### Tuning the mean nearest-neighbour distance of Ga3Fe (P4_2/mnm) by thickness of a film with (001) faces

The question considered here is the thickness of a film with (001) faces at which Ga3Fe (P4_2/mnm) attains a mean nearest-neighbour distance of 2.385 Å, with a tolerance of 0.001 Å. Calculations with MACE-MPA-0, carried out in MACE, are used to answer it. Calculations are available only at 6.5, 9.7, 13 and 16.2 Å.

A first calculation at 6.5 Å yields 2.412 Å. A value that is too high at the very edge of the range leaves only one direction open. Accordingly, 9.7 Å is tried next, with a result of 2.404 Å. The target has not yet been reached, although the last step went the right way. The next calculation is carried out beyond the previous setting, at 13 Å, giving 2.392 Å. The result approached the target without reaching it, so the search continues in the same direction. At 16.2 Å the value is 2.385 Å. The value is thus close enough to the target of 2.385 Å, and the search concludes.